### RbMg2AsSe (I-4m2): finding the biaxial strain in the (001) plane that gives a chosen minimum direct gap

We seek the biaxial strain in the (001) plane at which the minimum direct gap of RbMg2AsSe (I-4m2) comes to 0.71 eV, within 0.01 eV. Each run is a calculation with PBEsol in VASP. The available runs are limited to -1.5, -1, -0.5 and 0 %.

At -1 %, the calculation yields 0.75 eV. With the value above the target, a probe at -0.5 % follows. It returns 0.70 eV. The tolerance is satisfied. The search therefore ends.